# Tuning the in-plane stress of V6PdPt (P4/mmm) by biaxial strain in the (001) plane

The question here concerns V6PdPt (P4/mmm): for what biaxial strain in the (001) plane is its in-plane stress equal to 1.5 GPa, within 0.1 GPa? I address it with MACE-MPA-0, as implemented in MACE 0.3.16. Calculations are available only at the following settings: -1, -0.5, +0.5 and +1 %.

The first run, at +0.5 %, gives 0.7 GPa.

The search has so far produced a value that is too low. As more stretching needs more tensile stress, the setting to try next is +1 %. Its result is 1.4 GPa. This lies within the tolerance of the target, so I end the search here, after two runs.